# Search among crystals of space group Cm for a target maximum zone-centre phonon frequency without LO shift

The aim is to identify which of 13 crystals of space group Cm has a maximum zone-centre phonon frequency without LO shift of 165 cm⁻¹ within 10 cm⁻¹. Candidates are calculated one after another with MACE-MPA-0 in MACE 0.3.16. The bulk modulus of each candidate, known from earlier calculations, is listed below.

```
candidate	bulk modulus (GPa)
MgZn2CdTe4	39.74
Si5Sn2C	66.08
Al3In3Bi2SbAs3	41.30
Cd2Hg3Te3Se2	35.76
CdCu2SiSeS3	65.04
Ni7PtSi8	165.17
ZnHgSe2	46.80
Zn4Cd2Te3S3	45.13
Cu2HgSiTe3Se	46.51
Ga3BiSbP	51.26
Ba3Ti2SnO9	108.24
Al2Ga3AsP4	85.34
Hg3SeS2	44.38
```

In earlier results for crystals of space group Cm, the maximum zone-centre phonon frequency without LO shift is mostly higher when the bulk modulus is higher. The selection of candidates is based on this.

The calculation of MgZn2CdTe4 is carried out first and gives 239 cm⁻¹. This result is above the target, so a crystal with a lower bulk modulus is taken next: Cd2Hg3Te3Se2, whose bulk modulus is 35.76 GPa. It gives 159 cm⁻¹. With this result inside the tolerance, the crystal is identified as the one sought, after two runs.